The aim is to find the share of C replaced by Si at which the density of C (diamond) equals 2.245 g/cm³, within a tolerance of 0.060 g/cm³. The calculations use PBE in VASP 6.6.1. The set of settings at which calculations were possible is limited to 0, 37.5, 50, 87.5 and 100 %.

The search begins at 87.5 %, where the value obtained is 2.472 g/cm³. This value is too high. Since a single run does not indicate in which direction to proceed, a second calculation is made at 37.5 %, which yields 3.230 g/cm³. The previous step went in the wrong direction. The next run is therefore placed on the opposite side, at 100 %, and yields 2.281 g/cm³. The target is thus reached within the tolerance, and the search ends here.